Task: find the biaxial strain in the (001) plane at which InAgW2O8 (P2/c) has a volume per atom of 13.093 Å³, within 0.020 Å³. The runs use MACE-MPA-0 in MACE. Runs are possible only at -2.4, -1.6, -0.8 and 0 %.

At 0 %, the first run gives 13.365 Å³. The result is too high. Recall that stretching a crystal usually gives it more volume. We therefore try -1.6 % and get 13.089 Å³. The result is close enough to 13.093 Å³. The search ends after two runs. To hit 13.093 Å³ exactly, interpolation suggests a setting of about -1.577 %.